I tried to determine the share of Zn replaced by Mg at which ZnCdTe2 (P-4m2) reaches a lattice parameter c of 6.262 Å, allowing a deviation of 0.002 Å. All runs were done with PET-OMAD-S+D3(BJ) in UPET. The settings available to me were 0, 25, 50, 75 and 100 %, and no others.

The first calculation was at 75 %, and the result was 6.309 Å. The value was above the target, but with only one run I did not know in which direction to change the setting. I therefore tried 100 % next and got 6.354 Å. The straight line through the two most recent points meets the target at about 49 %, so I chose 50 % as the nearest possible setting. This gave 6.268 Å.

To go further in the same direction, I ran 0 % next and obtained 6.254 Å. A straight line through the last two runs reaches the target at about 29 %. The nearest setting I could use was 25 %, and it gave 6.263 Å. That is close enough to the target of 6.262 Å, and the search ended after five runs.